CaAg (Cmcm): the thickness of a film with (001) faces is sought at which the mean nearest-neighbour distance equals 2.957 Å within 0.003 Å. Runs use PBEsol in GPAW. Runs are available only at 4.6, 9.1, 13.7 and 18.3 Å.

Run 1 at 9.1 Å yields 2.933 Å. The value is too low, and one run does not show the direction. A second run at 18.3 Å gives 2.955 Å. The run at 18.3 Å meets the target of 2.957 Å with 2.955 Å, after two runs.